Which of these 9 crystals that contain magnesium has an elastic constant C13 of 109.7 GPa, within 3.0 GPa? To find out, we calculate the elastic constant C13 candidate by candidate, with PBEsol in VASP 6.6.1. Before starting, it helps to recall the mean nearest-neighbour distance of the candidates, known from earlier calculations:

```
candidate          mean nearest-neighbour distance (Å)
Mg2HgO3 (I4/mmm)                                 2.115
Mg2HgSeS2 (P3m1)                                 2.489
Mg3HgTe2S2 (P3m1)                                2.565
MgNi2O3 (P-3m1)                                  2.084
Mg2ZnCdSe4 (R-3m)                                2.710
Mg2TeSe (R3m)                                    2.628
Mg2ZnCdO4 (P-4m2)                                2.004
BaMgS2 (R-3m)                                    2.808
CaMg2Sb2 (P-3m1)                                 2.920
```

Earlier results for crystals that contain magnesium show that those with a larger mean nearest-neighbour distance mostly have a lower elastic constant C13. We use this to guide the choice of candidates.

We begin with Mg2HgSeS2, which gives 38.0 GPa. Since the value is too low, the next candidate should have a smaller mean nearest-neighbour distance. We take Mg2ZnCdO4, with 2.004 Å, which gives 111.7 GPa. This crystal is the one we were looking for, so the search ends here.